**Which of the crystals that contain aluminium had the effective electron mass we wanted**

The question was which of 8 crystals that contain aluminium had an effective electron mass of 0.329 mₑ, within 0.010 mₑ. We calculated the effective electron mass one candidate at a time, with PBE in VASP.

Earlier calculations had already given us the band gap of all the candidates. They are listed here.

| candidate | structure | band gap (eV) |
|---|---|---|
| Al3InN4 | Pm-3m | 1.9 |
| CaAl4PbTe8 | P422 | 1.4 |
| Al3PN2 | Cmc2_1 | 2.5 |
| YAl4GaN6 | Cm | 2.8 |
| Al2GaF9 | P-3m1 | 5.9 |
| Mg2Al3GaO8 | C2/m | 3.8 |
| ScAlIn2N4 | P2/m | 0.7 |
| AlInS3 | C2/m | 0.9 |

Earlier results for crystals that contain aluminium showed that those with a larger band gap mostly had a larger effective electron mass. We used that to guide the choice.

Our first calculation was for ScAlIn2N4 and gave an effective electron mass of 0.143 mₑ.

With the result below the target, we chose YAl4GaN6, which had a larger band gap at 2.8 eV, and got 0.287 mₑ.

Going by a straight line through the two latest results, we wanted a band gap near 3.4 eV. That pointed to Mg2Al3GaO8, with 3.8 eV, which gave 0.333 mₑ.

This was the crystal we wanted, so we stopped there.